Among 14 crystals that contain phosphorus, the workflow seeks one with a volume per atom within 0.600 Å³ of 17.145 Å³, calculating the volume per atom with rVV10 in VASP for one candidate at a time.

Each candidate is listed with its known mean atomic mass:

| candidate | structure | mean atomic mass (u) |
|---|---|---|
| Mn2PI | P3m1 | 66.94 |
| PTeS2 | P1 | 55.67 |
| GaB3P2N2 | Pmm2 | 24.01 |
| NiPS3 | C2/m | 37.17 |
| GaP | wurtzite | 50.35 |
| Ga2PN | P3m1 | 46.11 |
| AlBP2 | P3m1 | 24.93 |
| AlAs2P | P-3m1 | 51.95 |
| SrPbPI | Pmm2 | 113.17 |
| AlIn3P4 | Cm | 61.92 |
| BP | Fmm2 | 20.89 |
| TaWMoP3 | Amm2 | 92.28 |
| InBP2 | P-6m2 | 46.89 |
| LiPO3 | R3m | 17.18 |

The choice is guided by earlier results for crystals that contain phosphorus: a higher mean atomic mass there mostly comes with a larger volume per atom.

Run 1: PTeS2, giving 29.081 Å³. Next, with a lower mean atomic mass: BP (20.89 u), giving 16.883 Å³. The crystal therefore meets the target 17.145 Å³, which completes the search.